Adjusting biaxial strain in the (110) plane to reach a target in-plane stress in BaNiPdAs2 (I-4m2)

For BaNiPdAs2 (I-4m2), the question is which biaxial strain in the (110) plane gives an in-plane stress of 0.33 GPa, with a tolerance of 0.07 GPa. The runs use MACE-MPA-0 in MACE. Calculations are available only at -1, -0.5, +0.5 and +1 %.

The calculation at -1 %, the first in the series, gives -0.69 GPa. The value found up to this point is too low. More stretching needs more tensile stress, so the search moves to -0.5 %, where the result is -0.35 GPa. A straight line through the last two runs reaches the target at about +0.50 %. The nearest available setting is +0.5 %, which gives 0.35 GPa. The search ends at +0.5 %, where the value of 0.35 GPa meets the target, after three runs.